Target density of Cs2NbCuSe4 (Fddd): determination of the pressure

The pressure is sought at which Cs2NbCuSe4 (Fddd) has a density of 4.966 g/cm³ within 0.020 g/cm³. Each run is a PBEsol calculation in the unnamed code. The choice of setting is restricted to 0, 0.5, 1 and 1.5 GPa.

The search begins at 0 GPa, giving 4.712 g/cm³. So far the value is too low, and pressure raises the density. This points to 0.5 GPa, which gives 4.853 g/cm³. A straight line through the last two runs reaches the target at about 0.90 GPa. The nearest available setting, 1 GPa, gives 4.977 g/cm³. The target 4.966 g/cm³ is met within the tolerance, which ends the search after three runs.